# Which of the crystals that contain sodium has the desired Young's modulus?

The task is to find, among 11 crystals that contain sodium, a crystal with a Young's modulus of 23 GPa, give or take 3 GPa. Calculations with MACE-MPA-0, carried out in MACE 0.3.16, are made for one candidate after another. Earlier calculations give the mean nearest-neighbour distance of each candidate, and these values are listed in the table below.

| candidate | mean nearest-neighbour distance (Å) |
|---|---|
| K2NaCrF6 (Fm-3m) | 2.1973 |
| Na3AgGe2S6 (P1) | 2.3891 |
| Na2LiTlTe3 (P4/mmm) | 3.0838 |
| NaEuGa6 (P4/mmm) | 3.0189 |
| Na4Mg4SbP3 (Cm) | 2.6592 |
| CsNaCd8Sb6 (Pmmm) | 3.0602 |
| Na5In3O4 (I4/mmm) | 2.2732 |
| KNa7B4O10 (P1) | 1.7457 |
| Na3CuBr4 (P-43m) | 2.6419 |
| Na2TeO3 (P-3) | 2.0823 |
| Na2TaNbO6 (P4mm) | 2.0642 |

In earlier results for crystals that contain sodium, a larger mean nearest-neighbour distance has mostly been accompanied by a lower Young's modulus. We use this trend to decide which of the candidates to examine. Our first calculation is for Na4Mg4SbP3, and it returns a Young's modulus of 35 GPa. Since the value lies above the target, we turn to a crystal with a larger mean nearest-neighbour distance, namely NaEuGa6 with 3.0189 Å, and obtain 55 GPa. With NaEuGa6, the value moved away from the target rather than toward it. This shows that the mean nearest-neighbour distance is not the only factor, and the search goes on. Because the last value is too high, the next candidate should have a larger mean nearest-neighbour distance. Na2LiTlTe3, at 3.0838 Å, is chosen and yields 22 GPa. For Na2LiTlTe3 we obtain 22 GPa, close enough to 23 GPa, so the search is complete after three runs.